Question: at which biaxial strain in the (11-20) plane does the mean nearest-neighbour distance of YAlPd (P-62m) reach 2.738 Å, within 0.003 Å? We answer it with calculations using PBE in VASP. The available settings are -3, -2, -1 and 0 %. There are no runs at any other setting.

First run, at -2 %: 2.752 Å.

The value so far is too high. Since stretching a crystal usually moves its atoms apart, the next setting to try is -3 %, on the side that this points to. It gives 2.736 Å. That is within the tolerance, so the search stops here.